**Finding the pressure that gives Sr2TiSnO6 (P4/mmm) a chosen density**

At which pressure does the density of Sr2TiSnO6 (P4/mmm) come to 5.651 g/cm³, within 0.010 g/cm³? This is answered with PBE in ABINIT. The available runs are limited to 0, 2, 4 and 8 GPa.

A first run is made at 0 GPa. The result is 5.575 g/cm³. So far the value is too low. It is known that pressure raises the density. The search therefore moves to 4 GPa, which gives 5.712 g/cm³. By a linear estimate from the last two runs, the target lies at about 2.2 GPa. The next run is at 2 GPa, the closest setting. It gives 5.645 g/cm³. This is within the tolerance. The search ends here.